# Finding the share of Mg replaced by Zn that gives NaMgAs (P4/nmm) a chosen band gap

For NaMgAs (P4/nmm), the task is to find the share of Mg replaced by Zn at which the band gap equals 0.48 eV to within 0.02 eV. The runs below are PBEsol calculations done in VASP. The set of allowed settings is limited to 0, 25, 50, 75 and 100 %.

A first calculation at 0 % yields 1.00 eV. The first run used a setting at one end of the range, and its value came out too high. Only settings on one side remain, so the next run uses 25 %. It gives 0.82 eV. A linear estimate from the last two runs puts the target near 72 %. The nearest setting we can use is 75 %. It gives 0.48 eV. Since this is close enough to 0.48 eV, the search is complete.